### How I picked one of the crystals of space group Cm for its band gap

I searched 12 crystals of space group Cm for a band gap of 2.877 eV, with a tolerance of 0.100 eV, calculating one candidate at a time with r2SCAN in GPAW 26.7.0. Before these calculations, the geometries had already been relaxed with PBEsol. These are the candidates and their mean atomic mass, which I already had.

| candidate | mean atomic mass (u) |
|---|---|
| Y2AlGaAs4 | 71.8 |
| Lu2AlGaS5O | 62.3 |
| MgCd2Cu2HgO6 | 56.1 |
| MnZnS2 | 46.1 |
| Ga3In3Sb2P4 | 76.8 |
| Ga3In3AsP5 | 65.3 |
| AlGa5N6 | 38.3 |
| Ca2Si2AsP2Br3 | 51.3 |
| GeSnTe2 | 111.6 |
| Sc2AlInO6 | 32.8 |
| In4AsP3 | 78.4 |
| RbGeI2Br | 98.4 |

Among crystals of space group Cm, a higher mean atomic mass has mostly gone with a smaller band gap in earlier results. I relied on that when picking candidates. The first run, on Lu2AlGaS5O, gives 1.384 eV. To bring the value up, Sc2AlInO6 is chosen for its lower mean atomic mass (32.8 u). Result: 4.019 eV. Fitting a straight line to the last two results, the target should be at a mean atomic mass of roughly 45.6 u. The closest remaining candidate is MnZnS2 (46.1 u), which gives 1.882 eV. The straight line through the last two points hits the target around a mean atomic mass of 39.9 u. AlGa5N6 is closest among the rest, with 38.3 u, and gives 2.872 eV. That matches 2.877 eV, so this is the crystal I was after, found in four runs.